The aim was to find the biaxial strain in the (110) plane at which the in-plane stress of Sc2AlN3 (I4/mmm) reached 11.08 GPa, within 1.00 GPa. This was answered with LDA calculations in VASP. The set of settings was fixed in advance at -2.4, -1.2, +1.2 and +2.4 %, so runs could be made at these values only.

The first run, at -1.2 %, gave -6.60 GPa. So far the value had been too low. It is known that more stretching needs more tensile stress. On that basis +1.2 % was chosen next, and it gave 5.58 GPa. The last two runs, joined by a straight line, met the target near +2.3 %. The next run used +2.4 %, as near as was available, and gave 10.38 GPa. That met the target of 11.08 GPa within the tolerance, so the search stopped.

Each run described above appears below, in the order in which it was made.

```
strain (%)  in-plane stress (GPa)
-1.2                        -6.60
1.2                          5.58
2.4                         10.38
```